At what biaxial strain in its plane does the band gap of MoBr2O2 (single layer) come to 1.504 eV, within 0.010 eV? The runs below, done with PBE in VASP, answer this. Keep in mind that we can run it at -0.5, 0, +0.5 and +1 %, and at no other setting.

The first setting tried was -0.5 %, and it gave 1.344 eV.

The first run was at one end of the available settings, and its result came out too low. That leaves only the settings on one side, so the next run used 0 %, which gives 1.426 eV.

Going by a straight line through the last two points, the target should be reached near +0.48 %. The nearest available setting, +0.5 %, gave 1.510 eV.

That meets the target within the tolerance, so there was no need to go further. In all, the search used three runs.